The target is a minimum direct gap of 3.13 eV, within 0.10 eV. There are 12 crystals that contain tellurium to choose from. Candidates are calculated one by one, using LAK in VASP. The geometries were not relaxed in this step. They had been relaxed with r2SCAN before. Each candidate comes with a known mean atomic mass. The values are listed here.

```
candidate    structure  mean atomic mass (u)
NaTeHO4         P2_1/c                  30.8
NaBiTe2           R-3m                 121.8
Pb2TeS            R-3m                 143.5
Cd6TeS5             C2                  80.2
CuSbTeSe           R3m                  98.0
Tl2HgTe4           I-4                 160.0
Cd4HgTe5           I-4                 128.8
Mg2Cd2Te3Se         Cm                  91.9
Ba2CdTe3          Pnma                 128.3
Rb2TeCl6         Fm-3m                  56.8
Cd5Te4S            R3m                 110.5
Mg5Te4S            R3m                  66.4
```

Among crystals that contain tellurium, a higher mean atomic mass mostly goes with a smaller minimum direct gap. Earlier results show this. We use it to pick the next candidate.

The search begins with Mg5Te4S. The minimum direct gap is 2.67 eV. This lies below the target. A lower mean atomic mass should help. Rb2TeCl6 is taken next, with a mean atomic mass of 56.8 u. The result is 3.09 eV. The value lies within the tolerance. The crystal we wanted has been found.